The band gap of crystals of four elements: a search for a wanted value

Which of these 12 crystals of four elements has a band gap of 3.16 eV, within 0.20 eV? To find out, we calculate the band gap candidate by candidate, with HSE06 in the unnamed code. We take the crystal structures as relaxed earlier with r2SCAN.

Each candidate comes with a known mean atomic mass, listed here.

```
candidate   structure  mean atomic mass (u)
ZnGaCuIr        I-4m2                  97.7
CaBiAsO6         P312                  46.7
HfNbV2N4         P3m1                  53.7
AlSb3PN3         P3m1                  58.2
In2CuAgTe4        I-4                 113.9
GaIn5BiP5        Pmm2                  84.0
Cu2ZnSnS4       P-42m                  54.9
LaYGa2O6        I-42m                  46.3
SiSn2PbO8        Cmmm                  50.1
Sr2HfTiO6        Amm2                  49.8
La2MgTiO6         R-3                  44.6
CdCu2SiS4        Aem2                  49.5
```

Earlier results for crystals of four elements show that those with a higher mean atomic mass mostly have a smaller band gap. We use this to guide the choice of candidates.

Our starting candidate is La2MgTiO6. Its band gap turns out to be 4.97 eV. Since the value is too high, the next candidate should have a higher mean atomic mass. We take AlSb3PN3, with 58.2 u, which gives 0.00 eV. From a linear estimate based on the last two runs, the target should lie at a mean atomic mass near 49.6 u. The closest candidate left is CdCu2SiS4, with 49.5 u. Its result is 0.00 eV. This is too low, so we turn to a crystal with a lower mean atomic mass: LaYGa2O6, whose mean atomic mass is 46.3 u. It gives 5.13 eV. This is too high, so we turn to a crystal with a higher mean atomic mass: CaBiAsO6, whose mean atomic mass is 46.7 u. It gives 3.26 eV. This crystal is the one we were looking for, so the search ends here.